Question: which of 13 crystals that contain selenium has a minimum direct gap of 1.817 eV, within 0.080 eV? The minimum direct gap is calculated with r2SCAN0 in VASP, one candidate at a time. Structures: relaxed with PBE+D3(BJ) prior to the calculations reported here.

The following table gives the mean atomic mass, known beforehand, for every candidate.

| candidate | structure | mean atomic mass (u) |
|---|---|---|
| BiSbTe2Se | Cm | 133.0 |
| Sb2Te2Se | R3m | 115.5 |
| W2Mo2SeS7 | Pm | 71.9 |
| HfSnSeS3 | P3m1 | 78.7 |
| GaSe | P6_3/mmc | 74.3 |
| ScAsTe2Se | R3m | 90.8 |
| ZrSnSeS3 | P3m1 | 64.2 |
| Ga3InSeS3 | P3m1 | 62.4 |
| AsPTe2Se | R3m | 88.0 |
| HfSe2 | CdI2 type | 112.1 |
| Hf2TiSe3S3 | P3m1 | 82.0 |
| WSe2 | P6_3/mmc | 113.9 |
| ZrPtSe4 | P2/m | 100.4 |

For crystals that contain selenium, earlier results indicate that the minimum direct gap is mostly smaller when the mean atomic mass is higher. This is used to select candidates.

The search begins with Ga3InSeS3, for which the calculated minimum direct gap is 3.015 eV. The result is too high. ScAsTe2Se, with a higher mean atomic mass of 90.8 u, follows and gives 0.919 eV. A straight line through the previous two results gives a mean atomic mass of about 78.6 u for the target. Next is HfSnSeS3 (78.7 u), the nearest remaining, with 3.249 eV. Linear estimate from the last two points: target at a mean atomic mass of about 86.1 u. Closest remaining candidate: AsPTe2Se, at 88.0 u. Result: 1.210 eV. By a linear estimate, the target corresponds to a mean atomic mass of roughly 85.2 u. Of those left, Hf2TiSe3S3, at 82.0 u, is the closest and yields 1.794 eV. This is within the tolerance of the target, so this crystal is the one sought.